Calculations with PBEsol in Quantum ESPRESSO are used to find at which biaxial strain in the (0001) plane the density of InN (wurtzite) equals 6.85 g/cm³, within 0.01 g/cm³. Calculations are available only at 0, +1.2, +2.4 and +3.6 %.

The first run, at 0 %, gives 6.95 g/cm³. So far the value is too high. It is known that stretching a crystal usually lowers its density, and this points to +2.4 % as the next setting. The calculation there gives 6.76 g/cm³. By a linear estimate from the last two runs, the target lies at about +1.3 %. The closest setting that can be used is +1.2 %, and it gives 6.85 g/cm³. The target is reached within the tolerance, and the search finishes here.